The biaxial strain in its plane at which the electron affinity of Ge2NCl (single layer) reaches 4.04 eV, within 0.01 eV, is sought here by calculations with PBE in GPAW. The settings considered here are restricted to -1, 0, +1 and +2 %.

At +2 %, a value of 3.96 eV is obtained. The first calculation used the setting at one end of the range and gave a value below the target. The search was accordingly restricted to the remaining side, where +1 % yielded 4.00 eV. A linear estimate from the last two runs places the target near 0.0 %. The closest setting available is 0 %, and it yields 4.04 eV. The target is thus reached within the tolerance, and the search was completed after three runs.

The following table gathers every run reported here, in order of execution.

| strain (%) | electron affinity (eV) |
|---|---|
| 2 | 3.96 |
| 1 | 4.00 |
| 0 | 4.04 |